Volume per atom of Sc4AlN5 (R-3m) as a function of biaxial strain in the (0001) plane

The question addressed here is at which biaxial strain in the (0001) plane the volume per atom of Sc4AlN5 (R-3m) comes to 10.485 Å³ within 0.030 Å³. Calculations with PBE in VASP 6.6.1 provide the answer. Runs can be carried out at -3.6, -2.4, -1.2 and 0 %, and at no other setting.

The search begins at -1.2 %, where the result is 10.713 Å³. It is known that stretching a crystal usually gives it more volume. As the result so far is too high, the search moves to -2.4 %, where the value is 10.504 Å³. With the result inside the tolerance, the search is complete after two runs.